A crystal with a chosen density of states near the Fermi level among films that contain rhodium

Which of these 12 films that contain rhodium comes to a density of states near the Fermi level of 1.5 states/eV per atom, within 0.1 states/eV per atom? Each is calculated in turn with PBE using VASP. Known from earlier work, the mean nearest-neighbour distance of each candidate is shown below.

| candidate | crystal structure | film | mean nearest-neighbour distance (Å) |
|---|---|---|---|
| RhRu2(10-10) | CdI2 type | 11.7 Å | 2.6125 |
| CuRh(11-20) | WC type | 6.7 Å | 2.5489 |
| Co2Rh(0001) | – | 12 Å, Rh at the surface | 2.4750 |
| Ni2Rh3(100) | C2/m | 7.5 Å | 2.5379 |
| Pd3Pt5Rh2(101) | – | 11 Å, Rh at the surface | 2.7501 |
| CoRhAs(010) | Pnma | 7.6 Å | 2.3693 |
| Al2NiRh(110) | P4/mmm | 8.4 Å | 2.4928 |
| Al2CoRh(110) | P4/mmm | 6.2 Å | 2.4872 |
| Fe2CoRh(001) | Cmcm | 6.2 Å | 2.4671 |
| Rh3Mo(0001) | P6_3/mmc | 6.6 Å | 2.6374 |
| Cu2Rh3Re5(110) | – | 10 Å, Cu at the surface | 2.5964 |
| Rh3IrSi4(010) | – | 9 Å, Ir at the surface | 2.3841 |

For films that contain rhodium, previous calculations show a trend: the mean nearest-neighbour distance and the density of states near the Fermi level mostly rise together. A larger mean nearest-neighbour distance therefore suggests a higher density of states near the Fermi level.

We begin with Fe2CoRh(001). Its density of states near the Fermi level comes out as 0.7 states/eV per atom. Since the value falls short of the target, Rh3Mo(0001) follows, with a larger mean nearest-neighbour distance of 2.6374 Å. It yields 1.5 states/eV per atom. This result lies within the tolerance, which identifies the crystal being searched for.